### Which strain along [110] under uniaxial stress brings Ge3N4 (Fd-3m) to the set density

This search looks for the strain along [110] under uniaxial stress that brings the density of Ge3N4 (Fd-3m) to 6.36 g/cm³, within 0.01 g/cm³, using PBE in GPAW. The settings open to us are limited to -1, 0, +1 and +2 %.

Starting at +2 %: 6.24 g/cm³. Current result too low, and stretching a crystal usually lowers its density, so the search moves to 0 %. Result: 6.32 g/cm³. A straight line through the last two runs reaches the target at about −1.0 %. The nearest available setting is −1 %, which gives 6.36 g/cm³. Close enough to 6.36 g/cm³, and the search stops here.